**Finding a target mean nearest-neighbour distance within crystals of space group P3m1**

Among 11 crystals of space group P3m1, I search for a mean nearest-neighbour distance of 2.4725 Å within 0.0200 Å, using MACE-MPA-0 in MACE for one candidate after another.

I already have the mean atomic mass for every candidate, as listed here.

```
candidate,mean atomic mass (u)
HfW5CN5,98.3
InBP2,46.9
Mg2Zn3Hg3S8,68.9
TaCo2Cu,90.6
Ni2Au4Pd3Sb3,132.5
AlGa5N6,38.3
Al3CoAg,49.5
Zn2Cd2TeS3,72.4
In3CuAg2Au9,159.8
MgHg3S3O,92.3
Cd3Pb3SeS5,99.8
```

My choice was guided by earlier results for crystals of space group P3m1. In these, a higher mean atomic mass mostly comes with a larger mean nearest-neighbour distance.

Mg2Zn3Hg3S8 comes first, and its mean nearest-neighbour distance is 2.4367 Å. The result is too low. I move to a higher mean atomic mass and try Zn2Cd2TeS3 (72.4 u), which gives 2.4708 Å. It matches the target of 2.4725 Å, so the search ends with this crystal.